Candidates with a given minimum direct gap from crystals that contain selenium

This section looks for a crystal among 11 crystals that contain selenium whose minimum direct gap is 2.31 eV, within 0.10 eV. Candidates are calculated one after another with evGW@r2SCAN in VASP. Before these calculations, the crystal structures had been relaxed with r2SCAN. For each candidate, the table gives the mean atomic mass, which is known beforehand.

| candidate | structure | mean atomic mass (u) |
|---|---|---|
| ZnPbSe2 | Pmn2_1 | 107.6 |
| CdHgSeS | Pmm2 | 106.0 |
| CaWSe4 | I4_1/a | 90.0 |
| ZnBeTeSe | Pmm2 | 70.2 |
| LaNbSe4 | I4_1/a | 91.3 |
| AlHgAsSe | R3m | 95.4 |
| MgCdSeS | Pmm2 | 61.9 |
| ZnHgSe2 | Pmn2_1 | 106.0 |
| TaCu3Se4 | P-43m | 85.9 |
| ZnBeSe2 | Pmn2_1 | 58.1 |
| AlCdAsSe | R3m | 73.3 |

Guided by earlier results for crystals that contain selenium, the search assumes that a higher mean atomic mass mostly means a smaller minimum direct gap.

1. First in line is CaWSe4, with a minimum direct gap of 1.79 eV.
2. The result falls short of the target. Moving to a lower mean atomic mass, the next candidate is TaCu3Se4 (85.9 u), which gives 1.32 eV.
3. The result for TaCu3Se4 moved away from the target, against the rule of thumb, so mean atomic mass is not all that counts. The search goes on. With the result too low, AlCdAsSe follows, having a lower mean atomic mass of 73.3 u. It gives 2.36 eV.

The search ends here, since this crystal meets the target of 2.31 eV.